### Tuning the volume per atom of Al2GeSe (I-42d) by biaxial strain in the (001) plane

We seek the biaxial strain in the (001) plane at which Al2GeSe (I-42d) has a volume per atom of 24.42 Å³, to within 0.04 Å³. The volume per atom is calculated with r2SCAN using the unnamed plane-wave code. Consider only 0, +1, +2 and +3 %, since runs at any other setting are not possible here.

At +1 %, the calculation yields 23.96 Å³. With the value too low, the next setting is chosen on the side indicated by the fact that stretching a crystal usually gives it more volume. This is +2 %, and the result is 24.20 Å³. A straight line through the last two runs reaches the target at about +2.9 %. The nearest available setting is +3 %, which gives 24.43 Å³. This meets the target of 24.42 Å³ within the tolerance. The search ends after three runs.